Which biaxial strain in the (0001) plane brings the band gap of MgCd2O3 (P-3m1) to 1.945 eV, give or take 0.006 eV? The answer comes from GLLB-SC calculations in GPAW 26.7.0. All structures were first relaxed with PBE, and these relaxed structures were used here. Results are available for -2, -1, 0, +1 and +2 %, and nowhere in between.

At -2 %, the starting run gives 1.964 eV. A first run at the edge of the range gave a value that was too high. Because settings remain on one side only, -1 % is tried next. It gives 1.958 eV. Drawing a straight line through the last two results puts the target near +1.2 %. The closest setting on offer, +1 %, gives 1.895 eV. Since the results at -1 % and +1 % bracket the target, 0 % is tried next and gives 1.930 eV. No setting meets the tolerance. The target of 1.945 eV lies between the results for -1 % and 0 %, which are neighbouring settings, but neither is close enough. The closer one is -1 %, with 1.958 eV. A straight line between the two results reaches the target at about -0.5 %.